Among 11 crystals that contain cobalt, the one with a density of states near the Fermi level of 1.298 states/eV per atom, within 0.030 states/eV per atom, was sought. The density of states near the Fermi level was calculated for one candidate at a time with LDA (VWN) in FLEUR. The geometries were taken from an earlier relaxation with LDA.

The mean atomic mass of each candidate is already known and is listed below.

```
candidate   structure  mean atomic mass (u)
Mn2Co4SiSb       R-3m                    62
Mn2Co4GeSb       R-3m                    67
Fe3Co            Cmmm                    57
Co3Ni3Pt2       P-4m2                    93
TiNbCo4         F-43m                    63
FeCo        CsCl type                    57
CoNi2Pd3         C2/m                    83
CoMo2        fluorite                    84
Co2B           I4/mcm                    43
CoNiSi2          P4mm                    43
Mn2CoAuO4        Pmmm                    54
```

In the search, use was made of the tendency, seen in earlier results for crystals that contain cobalt, of a higher mean atomic mass to go mostly with a higher density of states near the Fermi level.

First, Fe3Co was calculated, yielding a density of states near the Fermi level of 1.239 states/eV per atom. As the value fell short of the target, Mn2Co4SiSb, whose mean atomic mass is higher at 62 u, was calculated next and gave 0.748 states/eV per atom. For Mn2Co4SiSb, the value departed from the target, showing that the mean atomic mass is not all that matters. The search went on. A crystal with a higher mean atomic mass was needed after this low value, and CoMo2, at 84 u, was calculated, giving 1.253 states/eV per atom. This result is too low, so a candidate with a higher mean atomic mass was taken next: Co3Ni3Pt2, with a mean atomic mass of 93 u. It gave 1.284 states/eV per atom. The search was accordingly concluded, this crystal being the one that was looked for.